Which of 9 crystals that contain arsenic has a density of 5.48 g/cm³, within 0.10 g/cm³? We calculate the density with r2SCAN in GPAW, one candidate at a time. The table below lists the mean atomic mass of each candidate, which is already known.

```
candidate  structure  mean atomic mass (u)
CaAs2C          R-3m                    50
AlGaInAs3         Cm                    73
Ca4SbAs         I4mm                    59
AlGa2AsP2      I-4m2                    51
In5Sb2As3         C2                   104
Ga2In3As5         C2                    86
CaMg2As2       P-3m1                    48
Al3AsP2         Pmm2                    36
CoAs3           Im-3                    71
```

To choose the next candidate, we use a trend seen in earlier results for crystals that contain arsenic: those with a higher mean atomic mass mostly have a higher density.

The first candidate is In5Sb2As3, and its density comes out as 5.60 g/cm³. That is too high, so the next candidate should have a lower mean atomic mass: Ga2In3As5, with 86 u. It gives 5.48 g/cm³. That is close enough to the target of 5.48 g/cm³, so the search ends with this crystal after two runs.